### Selection by formation energy among crystals that contain aluminium

This section searches 14 crystals that contain aluminium for one whose formation energy is -0.52 eV/atom, within 0.10 eV/atom. Each candidate is calculated separately with LDA in SIESTA.

Earlier calculations give the following values of volume per atom for the candidates.

```
candidate,structure,volume per atom (Å³)
Mg2Al2Te2S3,P-3m1,23.30
Al4NiCu,C2/m,13.23
Al4Rh,R-3m,14.97
Al3AsP2,Imm2,20.93
TiAlO3,R3c,9.22
AlBSb2,P-3m1,21.94
Al3Ga2InN6,Pm,11.28
AlInO3,R32,10.38
Al5B2Sb2As5,R3m,21.18
Al3NiCuRu,Amm2,12.29
Ta3Al4Ni2,C222,14.68
TiTaAl6,C2/m,15.16
AlGa4Sb3N2,R3m,20.65
AlTlF4,P4/mmm,13.26
```

The choice was guided by a trend found in earlier results for crystals that contain aluminium: where the volume per atom is larger, the formation energy is mostly higher as well. AlGa4Sb3N2 is calculated first and gives -0.02 eV/atom. To lower the result, a candidate with a smaller volume per atom is selected: TiTaAl6 (15.16 Å³), giving -0.39 eV/atom. A straight line through the last two results puts the target at a volume per atom of about 13.23 Å³. Of the remaining candidates, Al4NiCu comes nearest, with 13.23 Å³, and gives -0.22 eV/atom. Al4NiCu does not follow the rule of thumb, as its result lies further from the target. Factors other than the volume per atom thus contribute. The search proceeds. To lower the result, a candidate with a smaller volume per atom is selected: Al3NiCuRu (12.29 Å³), giving -0.57 eV/atom. This crystal is therefore the one sought.